**Target density: a search across crystals of space group P4/mmm**

To find which of 13 crystals of space group P4/mmm has a density of 6.4 g/cm³ within 0.4 g/cm³, I calculated the candidates one by one with r2SCAN+rVV10 in VASP.

The table below gives the known mean atomic mass for every candidate.

| candidate | mean atomic mass (u) |
|---|---|
| NbWSi4 | 64.85 |
| ScInN2 | 46.95 |
| NbVMo2 | 83.94 |
| GaInTe2 | 109.94 |
| Cd2TeSe | 107.85 |
| BaScO2F | 46.66 |
| Ba2TiPbO6 | 62.57 |
| TiSnPb2O6 | 67.70 |
| Al2Cu | 39.17 |
| CuAu | 130.26 |
| AuPd | 151.69 |
| YScN2 | 40.47 |
| SnPb | 162.95 |

Among crystals of space group P4/mmm, a higher mean atomic mass has mostly gone with a higher density in earlier results, and I chose candidates accordingly.

The first candidate is AuPd, whose density comes out as 15.7 g/cm³. To bring the result down, I turned to Al2Cu, which has a lower mean atomic mass of 39.17 u. Its result is 4.1 g/cm³. The last two results, joined by a straight line, point to a mean atomic mass of about 61.48 u. Among those left, Ba2TiPbO6 is closest, at 62.57 u. It yields 7.4 g/cm³. A straight line through the last two results puts the target at a mean atomic mass of about 55.48 u. Of the remaining candidates, ScInN2 comes nearest (46.95 u), and it gives 6.5 g/cm³. The search therefore ends here, with this crystal as the one sought.